Among 9 crystals of space group P3m1 that contain nitrogen, the aim is to find one whose density is 4.4 g/cm³, within 0.3 g/cm³. Each candidate is calculated in turn with SevenNet-0 using SevenNet. Already available for all candidates is the mean atomic mass, listed here:

| candidate | mean atomic mass (u) |
|---|---|
| ZnIn6SiN8 | 55.90 |
| Ta2VCN2 | 75.48 |
| TiWN | 81.90 |
| ZrWN | 96.36 |
| HfWN | 125.45 |
| YSc3In4N8 | 49.69 |
| ScGaN2 | 35.67 |
| TaNbCN | 74.97 |
| Al4GaBN6 | 22.71 |

Among crystals of space group P3m1 that contain nitrogen, a higher mean atomic mass has mostly gone with a higher density in earlier results, and the search uses this as a guide.

The search starts with HfWN, whose density comes out as 15.2 g/cm³. The result is above the target. The next candidate, ScGaN2, has a lower mean atomic mass of 35.67 u and gives 4.5 g/cm³. This crystal is the one that was looked for, so the search ends after two runs.